Finding a crystal with a chosen electron affinity among films with (010) faces that contain sulfur

We have 9 films with (010) faces that contain sulfur. We want one with an electron affinity of 4.06 eV, give or take 0.02 eV. Each candidate is calculated in turn, using PBEsol in GPAW. All structures had already been relaxed with PBE. The calculations here used those structures.

From earlier calculations, we have the following values of band gap.

| candidate | crystal structure | film | band gap (eV) |
|---|---|---|---|
| Zn3Be3Se2S4(010) | Cm | 5.6 Å | 2.61 |
| Zn2Cd2Hg2Te3S3(010) | – | 9 Å, S at the surface | 0.67 |
| ZnHg2Se2S(010) | Cm | 4.2 Å | 1.63 |
| Zn2Cd3S5(010) | Cm | 6.0 Å | 1.93 |
| AlAgSeS(010) | Cc | 12.5 Å | 1.62 |
| Zn2SeS(010) | Pmc2_1 | 6.8 Å | 1.83 |
| BeCd2Se2S(010) | Imm2 | 18.4 Å | 1.20 |
| SnS(010) | Pnma | 8.1 Å | 1.01 |
| Zn3Te2S(010) | Cm | 12.6 Å | 1.37 |

Here a rule from films with (010) faces that contain sulfur helps. As the band gap goes up, the electron affinity mostly goes down in these crystals. We choose accordingly.

First up: Zn2Cd2Hg2Te3S3(010). We get an electron affinity of 4.88 eV.

Too high, so the next pick has a larger band gap. That is Zn2Cd3S5(010), at 1.93 eV, and it comes out at 4.07 eV.

This crystal meets the target, 4.06 eV, and we stop after two runs.